**Dependence of the mean nearest-neighbour distance of GaSb (zinc blende) on the strain along [111] under uniaxial stress**

The question here is which strain along [111] under uniaxial stress gives GaSb (zinc blende) a mean nearest-neighbour distance of 2.6258 Å, within 0.0020 Å. It is answered by a series of PET-OMAD-S calculations in UPET. Calculations are available only at the settings -3, -1.5, 0, +1.5 and +3 %.

The search begins at 0 %, where the result is 2.6458 Å. At this stage the value was too high. It is known that stretching a crystal usually moves its atoms apart. The search therefore turned to −3 %, and the result was 2.6098 Å. A straight line fitted to the previous two runs crosses the target at about −1.7 %. The next calculation uses the closest available setting, −1.5 %, and yields 2.6272 Å. That result is within the tolerance, and the search is complete after three runs.